Objective: a band gap of 0.57 eV ± 0.01 eV for Ge4TeSe2S (Pm), reached by adjusting the strain along [010] under uniaxial stress. Method: rev-vdW-DF2, run in VASP. Only -3, -2, -1 and 0 % are available as settings for the runs.

The first run, at 0 %, gives 0.63 eV. Setting −1 % was chosen next. The first run, at the end of the available range, had given a value above the target, which leaves only settings on one side. The run with −1 % gives 0.60 eV. The last two runs, joined by a straight line, point to roughly −2.0 %. Run at −2 %: 0.57 eV. This agrees with the target within tolerance, which ends the search.